For Ba2HgBi2 (Ibam), the formation energy depends on the share of Ba replaced by Sr. The aim is to find the setting that gives −0.7465 eV/atom within a tolerance of 0.0040 eV/atom, and PBEsol calculations in VASP 6.6.1 are used for this. It is assumed that runs are possible at 0, 25, 50, 75 and 100 % and at no other settings.

A starting value of −0.7279 eV/atom is obtained at 50 %.

As the result lies too high and one run gives no direction, a second calculation is carried out at 75 %. It yields −0.7101 eV/atom.

Drawing a straight line through the two most recent results places the target at about 24 %. The calculation is carried out at 25 %, the setting closest to this, giving −0.7491 eV/atom.

The target of −0.7465 eV/atom is thus met within the tolerance, and the search is complete after three runs.